At what biaxial strain in the (0001) plane does the minimum direct gap of Al3InO6 (R3) reach 5.51 eV, within 0.03 eV? Calculations with HSE06@PBE in GPAW answer this. All structures come from an earlier relaxation with PBEsol. Only a limited set of settings is available. It consists of -2, -1, 0, +1 and +2 %.

The search begins at +2 %, with a result of 5.15 eV.

Because the first run sat at the end of the range and came out too low, only one side can be searched. 0 % is tried next. It yields 5.51 eV.

This is within the tolerance. The search ends.